# The band gap of BiSbTe2Se (single layer) as a function of the biaxial strain in its plane

To find the biaxial strain in its plane for which the band gap of BiSbTe2Se (single layer) equals 0.97 eV within 0.01 eV, we run a series of HSEsol calculations in VASP. We used crystal structures relaxed earlier with PBE. The choice is restricted to the settings -1, 0, +1 and +2 %, since runs are possible at these values only.

Our first run is at 0 % and gives 1.07 eV. The value is above the target. One run alone cannot tell us the direction, so we try +1 % next and obtain 0.97 eV. This meets the tolerance, and the search ends here, having taken two runs in total.